**Finding the biaxial strain in the (0001) plane at which La2SeO2 (P-3m1) reaches a target volume per atom**

The aim here is to find the biaxial strain in the (0001) plane at which the volume per atom of La2SeO2 (P-3m1) equals 20.303 Å³ to within 0.050 Å³. The calculations use PBE as implemented in VASP 6.6.1. Calculations are available only at -3, -2, -1 and 0 %.

At -1 %, the starting point, the value is 20.646 Å³. So far the value is too high. It is known that stretching a crystal usually gives it more volume. The next run accordingly used -3 % and obtained 20.152 Å³.

From a linear estimate through the last two points, the target lies at about -2.4 %. The next run therefore uses -2 % and gives 20.398 Å³. No available setting meets the tolerance. The results for -3 % and -2 %, which are neighbours, bracket the target of 20.303 Å³ without reaching it. Of the two, -2 % comes closest at 20.398 Å³. Linear interpolation places the target at about -2.4 %.